Searching crystals that contain iron for a crystal of given minimum optical phonon frequency

Which of 16 crystals that contain iron has a minimum optical phonon frequency of 117.7 cm⁻¹, within 4.0 cm⁻¹? The minimum optical phonon frequency is computed one candidate at a time with PBE in GPAW.

Here are the candidates with their bulk modulus, taken from earlier calculations:

\begin{tabular}{lr}
\hline
candidate & bulk modulus (GPa) \\
\hline
CdFeCo2 (Heusler) & 151.4 \\
GaFe3 (Cu3Au type) & 172.8 \\
AlFeCo2 (P4/mmm) & 187.4 \\
Fe3Pt (Cu3Au type) & 174.5 \\
FeSe2 (Pnnm) & 120.4 \\
NbAlFe2 (Heusler) & 212.2 \\
TaFe3 (Fm-3m) & 210.9 \\
FeSi2 (P4/mmm) & 181.0 \\
TaNbAl2Fe4 (R-3m) & 216.8 \\
TiFeP (half-Heusler) & 154.4 \\
TaFeSb (half-Heusler) & 175.8 \\
Fe3Si (Fm-3m) & 214.1 \\
VAlFe2 (Heusler) & 218.9 \\
FeCo3 (Cu3Au type) & 204.3 \\
Fe3Sb (Cu3Au type) & 119.4 \\
FeCu3 (Cu3Au type) & 137.8 \\
\hline
\end{tabular}

Earlier results for crystals that contain iron show that a higher bulk modulus mostly goes with a higher minimum optical phonon frequency, which guides the choice here.

1. First candidate Fe3Si, result 257.5 cm⁻¹.
2. Since the value is too high, the next candidate is Fe3Sb, whose bulk modulus is lower (119.4 GPa). Result: 117.5 cm⁻¹.

That is the one, so no further candidates need to be checked.